**Strain along [111] under uniaxial stress and the uniaxial stress of K2SeBr6 (Fm-3m)**

We look for the strain along [111] under uniaxial stress that brings the uniaxial stress of K2SeBr6 (Fm-3m) to 0.29 GPa (tolerance 0.03 GPa), calculating with PBE in GPAW. Only the settings -2, -1, +1 and +2 % are available for runs.

At -1 %, the calculation gives -0.17 GPa. More stretching needs more tensile stress. With the value so far too low, the search continues at +2 %, which yields 0.30 GPa. With this result inside the tolerance, the search is complete.